This search goes through 13 crystals that contain zinc to find one whose elastic constant C33 is 186.82 GPa, within 9.00 GPa. Candidates are run one at a time with PBEsol in the unnamed plane-wave code.

The table below lists the formation energy of every candidate, as known from earlier calculations.

```json
[
  {"candidate": "Mg3ZnGe2O8 (R-3m)", "formation energy (eV/atom)": -2.1938},
  {"candidate": "MgZnSn2O6 (R3)", "formation energy (eV/atom)": -1.8729},
  {"candidate": "Zn2TeSe (R3m)", "formation energy (eV/atom)": -0.5074},
  {"candidate": "Zn2AlCuTe4 (I-42m)", "formation energy (eV/atom)": -0.3461},
  {"candidate": "Zn3CdSeS3 (P3m1)", "formation energy (eV/atom)": -0.7206},
  {"candidate": "MgZn2Cd3O6 (P31m)", "formation energy (eV/atom)": -1.3960},
  {"candidate": "Zn2AlAuTe4 (I-42m)", "formation energy (eV/atom)": -0.3163},
  {"candidate": "ZnBeGe2N4 (I-4)", "formation energy (eV/atom)": -0.4881},
  {"candidate": "K2ZnCdAs2 (P-6m2)", "formation energy (eV/atom)": -0.3856},
  {"candidate": "Mg4Zn3CdTe8 (R3m)", "formation energy (eV/atom)": -0.5896},
  {"candidate": "ZnBe3SeS3 (R3m)", "formation energy (eV/atom)": -0.9092},
  {"candidate": "La2MnZnO6 (R-3)", "formation energy (eV/atom)": -2.6609},
  {"candidate": "ZnAl2SiAs4 (I-42m)", "formation energy (eV/atom)": -0.2992}
]
```

Earlier results for crystals that contain zinc show that those with a higher formation energy mostly have a lower elastic constant C33. This guides which candidate to try next. First up is Zn3CdSeS3, with a result of 129.06 GPa. That is too low, so the next candidate has a lower formation energy: MgZn2Cd3O6, with -1.3960 eV/atom. It gives 195.63 GPa. That settles it after two runs: this crystal is the one we were looking for.